The share of In replaced by Al required for a target mean nearest-neighbour distance in GaIn3Te4 (I-42m)

The aim was to find the share of In replaced by Al for which the mean nearest-neighbour distance of GaIn3Te4 (I-42m) equals 2.879 Å within 0.004 Å. All runs used PBEsol in GPAW. Calculations are available only at the following settings: 0, 33.3, 66.7 and 100 %.

At 33.3 %, the calculation gives 2.861 Å. The result is too low. Because one run does not reveal the trend, a further calculation at 66.7 % was carried out, giving 2.812 Å. Since the last step increased the deviation, we turned to the other side, at 0 %, which gives 2.877 Å. The result is within the tolerance, so no further runs were required.